A target electron affinity among films that contain phosphorus

Here the task is to find, among 11 films that contain phosphorus, a crystal whose electron affinity is 3.909 eV, with a tolerance of 0.040 eV. Each candidate is calculated separately with LDA, running GPAW. Before these calculations, the structures had been relaxed with another method, namely PBE.

Earlier calculations give me the band gap for each candidate, as follows.

| candidate | crystal structure | film | band gap (eV) |
|---|---|---|---|
| AlGa2P3(11-20) | P3m1 | 7.8 Å | 1.25 |
| B6P(0001) | R-3m | 7.9 Å | 1.18 |
| Ga4In2SbAsP4(100) | – | 8 Å, Sb at the surface | 1.11 |
| Si2P2O(010) | Cmc2_1 | 9.5 Å | 1.03 |
| GaInP2(100) | Pmn2_1 | 8.1 Å | 1.63 |
| Al4GaAsP4(010) | Cm | 5.9 Å | 0.38 |
| AlIn2AsP2(11-20) | P3m1 | 6.2 Å | 0.64 |
| AlInP2(11-20) | R3m | 10.1 Å | 1.10 |
| Al2GaP3(100) | I-4m2 | 3.9 Å | 2.14 |
| Ga5As3P2(110) | – | 10 Å, P at the surface | 0.79 |
| AlP(10-10) | wurtzite | 13.5 Å | 1.68 |

Earlier results tell me that, for films that contain phosphorus, the electron affinity mostly goes down when the band gap goes up. This guides which candidate I try next.

1. My first choice is AlGa2P3(11-20), with a result of 4.455 eV.
2. The result is too high. The next candidate should have a larger band gap, so I take AlP(10-10), with 1.68 eV, and obtain 4.056 eV.
3. Too high, then. I move to Al2GaP3(100), whose band gap is larger at 2.14 eV, and get 3.935 eV.

That meets the target 3.909 eV within the tolerance, so the search ends with this crystal.